Goal: find a crystal among 13 crystals that contain lead with a band gap of 0.589 eV ± 0.080 eV. Each candidate gets its own WC run in GPAW 26.7.0. All structures come from an earlier relaxation with PBEsol.

The candidates, with their mean atomic mass, which is known already:

| candidate | structure | mean atomic mass (u) |
|---|---|---|
| Zn2Pb2SeS3 | P3m1 | 90 |
| Sr2HfPbO6 | Fm-3m | 66 |
| CaPb3 | Cu3Au type | 165 |
| BaTi2PbO6 | Fm-3m | 54 |
| HgPbTeSe | Pmm2 | 154 |
| CsPbI2Br | P4/mmm | 135 |
| Ge3PbTe4 | Cm | 117 |
| SiGe2PbO8 | Cmmm | 42 |
| Mg4SiPbO8 | F-43m | 33 |
| LiInPb2O6 | Pmm2 | 63 |
| NbPb2BiO6 | P4/mmm | 81 |
| Au4SiPbP4 | Amm2 | 115 |
| SrTi2PbO6 | Pmm2 | 49 |

Guide for the choice: in earlier results for crystals that contain lead, those with a higher mean atomic mass mostly have a smaller band gap.

Candidate 1 is SiGe2PbO8, with a band gap of 0.731 eV. That's too high, so next is a crystal with a higher mean atomic mass: SrTi2PbO6, at 49 u. It gives 2.052 eV. With SrTi2PbO6, the result moved off target despite its mean atomic mass. The search goes on. Being above the target, this pointed towards a higher mean atomic mass, so I took Ge3PbTe4 next, with a mean atomic mass of 117 u, and got 0.561 eV. This crystal fits the target of 0.589 eV. The search ends here.